For BAs (zinc blende), we look for the pressure that gives a density of 5.241 g/cm³ (within 0.010 g/cm³). Calculations with MACE-MPA-0 in MACE 0.3.16 will tell us. Keep in mind that we cannot pick any setting we like. Runs exist for 0, 2.5, 5 and 10 GPa and nothing else.

First try: 0 GPa. This gives 5.129 g/cm³.
So far the value is too low. Since pressure raises the density, the search moves to 2.5 GPa. That run gives 5.201 g/cm³.
Fit a straight line to the last two points. The target falls at roughly 3.9 GPa. So we run at 5 GPa, the nearest setting. We get 5.270 g/cm³.
None of the settings gives a result within the tolerance. The target of 5.241 g/cm³ is bracketed by the neighbours 2.5 GPa and 5 GPa. Of these, 5 GPa comes closest, with 5.270 g/cm³. If we join the two results by a straight line, the target sits at about 3.9 GPa.